This section describes a search over 10 crystals that contain silicon. The target is a density of 11.7 g/cm³, with a tolerance of 0.3 g/cm³, and each density is computed with r2SCAN in VASP, one candidate at a time.

Each candidate's mean atomic mass is already available and is shown in the table.

```
candidate,structure,mean atomic mass (u)
SrSiAs2,I-42d,66
ZrSiO4,P-3m1,31
PtSi,NiAs type,112
HfNiIrSi2,Cccm,97
CoNi3Si2Ge2,Pm,55
SiGe,P3m1,50
SrEuSi4,I-4m2,59
HfTa3Si2Ge2,Pm,115
Si2Sn3,Cm,82
Zr2Si3Ge3C2,R3m,51
```

Among crystals that contain silicon, a higher mean atomic mass mostly goes with a higher density, according to earlier results. This guided which candidate to try next. The first candidate is ZrSiO4, and its density comes out as 2.3 g/cm³. Too low, so we move to a higher mean atomic mass. The candidate HfNiIrSi2 has 97 u and gives 11.2 g/cm³. The result is below the target. We therefore pick PtSi, whose mean atomic mass is higher at 112 u, and obtain 11.7 g/cm³. With 11.7 g/cm³, PtSi is within tolerance, so it is the answer. In total we needed three runs.